Suppose we want the mean nearest-neighbour distance of ZrTiTa2Si2 (Amm2) to be 2.568 Å, give or take 0.002 Å. What pressure is needed? Calculations with PET-MAD-S 1.6, using UPET 0.3.1, will tell us. Each calculation has to use one of the settings listed here: 0, 3, 6, 9 and 12 GPa.

At 12 GPa, the first run comes out at 2.551 Å. At the moment the value is too low. It helps to recall that pressure usually brings the atoms closer together. Following this, we choose 9 GPa, and the result is 2.562 Å. A linear estimate from the last two runs points to about 7.4 GPa. The nearest setting we can use is 6 GPa, and it gives 2.573 Å. The settings 6 GPa and 9 GPa are neighbours, and the target of 2.568 Å lies between their results, but neither result is within the tolerance. The closest is 6 GPa, with 2.573 Å. A straight line between the two results would reach the target at about 7.4 GPa.